**An energy above the bulk to order: choosing from sheets that contain antimony**

Among 9 sheets that contain antimony, I looked for an energy above the bulk of 0.176 J/m² to within 0.010 J/m², calculating one candidate at a time with PBE+D3(BJ) in GPAW. For each candidate, the layer spacing is known from earlier calculations. Here are the values.

| candidate | form | layer spacing (Å) |
|---|---|---|
| SbBr3 | 2 layers | 6.4524 |
| BiSbTe3 | 3 layers | 10.0867 |
| VSbC2 | 3 layers | 6.9050 |
| Bi2Sb2Te2Se3S | 2 layers | 9.6289 |
| SbI3 | 3 layers | 6.8506 |
| BiSbTe2S | 3 layers | 9.6882 |
| Sc2BiSbTe2Se4 | 2 layers | 9.7103 |
| SbAsI6 | 2 layers | 6.7639 |
| InSbSe3 | 2 layers | 9.2770 |

Earlier results offer a useful hint for sheets that contain antimony. Those with a larger layer spacing mostly also have a higher energy above the bulk, so I chose with that in mind. The first candidate is Bi2Sb2Te2Se3S, and its energy above the bulk comes out as 0.406 J/m². The result is above the target, so I picked VSbC2, whose layer spacing is smaller at 6.9050 Å. It gives 0.468 J/m². Against the rule of thumb, the result for VSbC2 drifted away from the target. The layer spacing alone does not decide, and I went on. Since the value is too high, I chose SbBr3, with a layer spacing of 6.4524 Å, which is smaller. The result is 0.182 J/m². This crystal fits the target of 0.176 J/m², and I stopped there after three runs.